To determine at which biaxial strain in the (001) plane the mean nearest-neighbour distance of WMo2TeO12 (Cm) comes to 1.7972 Å (within 0.0005 Å), we performed a series of PET-MAD-S 1.6 calculations with UPET. Runs can be carried out only at -1.5, -1, -0.5 and 0 %, with no intermediate settings.

The first run, at 0 %, gives 1.8068 Å. So far the value is too high. It is known that stretching a crystal usually moves its atoms apart, and the search therefore continues with -0.5 %, for which we obtain 1.8035 Å. A straight line through the last two runs reaches the target at about -1.45 %. The nearest available setting is -1.5 %, which gives 1.7970 Å. The result lies close enough to 1.7972 Å to fall within the tolerance, and no further runs are needed.